# Selecting from crystals of space group C2/m a crystal of given density

To identify, among 10 crystals of space group C2/m, a crystal with a density of 5.80 g/cm³ to within 0.20 g/cm³, PBEsol calculations in GPAW are carried out for one candidate after another.

The table below gives the mean atomic mass of each candidate, which is known in advance.

```
candidate   mean atomic mass (u)
ZrTaCo4Si4                  62.0
Sr2MgB2S6                   37.6
Al4Ni3                      40.6
W5Te8                      149.2
Si7Sn                       39.4
Na4AlAgSn2                  58.0
HfTiGe2O8                   41.6
La2Ta2O9                    60.3
Y2Hf2O7                     58.8
Ge5Se3S2                    66.4
```

Earlier results for crystals of space group C2/m show that those with a higher mean atomic mass mostly have a higher density, and this guides the choice of candidate.

The calculation for Na4AlAgSn2, the first candidate, yields 3.71 g/cm³.

The value lies below the target, and Ge5Se3S2, whose mean atomic mass of 66.4 u is higher, is tried next. The result is 5.40 g/cm³.

To raise the result, a candidate with a higher mean atomic mass is needed, and W5Te8 (149.2 u) is calculated next, giving 10.75 g/cm³.

The results so far, read alongside the rule that has steered the search, suggest that the desired crystal should have a mean atomic mass between 66.4 u and 149.2 u. No untried candidate lies in this interval, so the search ends here after three runs, the closest result having been 5.40 g/cm³, for Ge5Se3S2.